Which of 10 lithium-doped crystals has a substitution energy of -0.7 eV within 0.1 eV? Candidates are calculated one after the other with PBEsol in GPAW 26.7.0. Values of change in volume per atom for each candidate, from earlier calculations, are listed below.

| candidate | crystal structure | defect | change in volume (%) |
|---|---|---|---|
| SnC | R-3m | Li-doped, cell of 28 atoms | -0.380 |
| SnPb3Te4 | R3m | Li-doped, cell of 32 atoms | -1.128 |
| Zn3Cd3SeS5 | Cm | Li-doped, cell of 24 atoms | -0.331 |
| Al2Cu | I4/mcm | Li-doped, cell of 24 atoms | 0.604 |
| K4ZnAsP | R3m | Li-doped, cell of 28 atoms | 0.755 |
| Zn2CdSeS2 | P3m1 | Li-doped, cell of 24 atoms | -2.935 |
| Ti2Zn3Ge3 | C2/m | Li-doped, cell of 24 atoms | -0.184 |
| ZnCd3Se4 | P-43m | Li-doped, cell of 32 atoms | 0.087 |
| Be3Te2S | Cc | Li-doped, cell of 36 atoms | 1.075 |
| Si2GeC | Pmm2 | Li-doped, cell of 32 atoms | -4.264 |

Among lithium-doped crystals, a larger change in volume per atom has mostly been found together with a higher substitution energy in earlier results. This trend is used to select candidates.

1. First run: Li-doped SnPb3Te4, with a substitution energy of -0.5 eV.
2. Since the value is above the target, Li-doped Zn2CdSeS2 is chosen next for its smaller change in volume per atom of -2.935 %. It yields -0.6 eV.

The crystal therefore matches the target, and no further candidates are needed.